Finding the biaxial strain in the (110) plane at which Sr2RuS2O2 (I4/mmm) reached a chosen maximum atomic spin moment

Using PBEsol in VASP, we searched for the biaxial strain in the (110) plane at which the maximum atomic spin moment of Sr2RuS2O2 (I4/mmm) came to 1.092 μB, within 0.006 μB. Calculations could be done only for the settings -1.5, -0.75, 0, +0.75 and +1.5 %, and no values between or beyond these were available.

The first run, at 0 %, gave 1.131 μB. The value was above the target. Since one run could not show the direction, a second run was made at -1.5 %, which gave 1.076 μB. A straight line through the last two runs reached the target at about -1.06 %. The nearest available setting was -0.75 %, which gave 1.105 μB. The search ended without a suitable setting. The target of 1.092 μB lay between the results for -1.5 % and -0.75 %, which are neighbouring settings, but neither result was within the tolerance. The closer one was -0.75 %, with 1.105 μB, and a straight line between the two results reached the target at about -1.09 %.